# Finding the strain along [111] under uniaxial stress at which TiCo3 (Cu3Au type) reaches a target Sommerfeld coefficient

Here the strain along [111] under uniaxial stress is varied until the Sommerfeld coefficient of TiCo3 (Cu3Au type) comes to 5.80 mJ/(K²·mol of atoms), allowing 0.02 mJ/(K²·mol of atoms) either way. Each run is a PBEsol+DMFT calculation in w2dynamics 1.1.5 on the bands of Quantum ESPRESSO 7.5. The atomic positions and cell shapes were taken from a prior PBEsol relaxation. The calculations assume a paramagnet at 600 K. The set of settings is fixed at 0, +0.8, +1.6 and +2.4 %, and runs outside that set are not possible.

I started at 0 %, which gives 5.69 mJ/(K²·mol of atoms). The first run used a setting at one end of the range, and its value came out too low. That leaves only the settings on one side, so the next run uses +1.6 %. It gives 5.88 mJ/(K²·mol of atoms). Drawing a straight line through the last two points puts the target near +0.93 %. I used +0.8 %, the closest available setting, and got 5.79 mJ/(K²·mol of atoms). That counts as a match for the target, and the search is finished after three runs.